For Ge (P6_3/mmc), we need the biaxial strain in the (0001) plane at which its maximum zone-centre phonon frequency without LO shift comes to 299.64 cm⁻¹ within 0.90 cm⁻¹. We find it with PBE+rVV10L runs in VASP. Runs can only be done at -3, -2, -1 and 0 %.

At 0 %, the first result is 281.46 cm⁻¹. Starting from an extreme setting left just one direction open once the first value proved too low. Next in line is -1 %, which yields 287.85 cm⁻¹. Linearly, the last two runs point to about -2.8 %. Running at -3 %, the nearest available, yields 299.21 cm⁻¹. This lies within the tolerance of the target, so the search ends after three runs.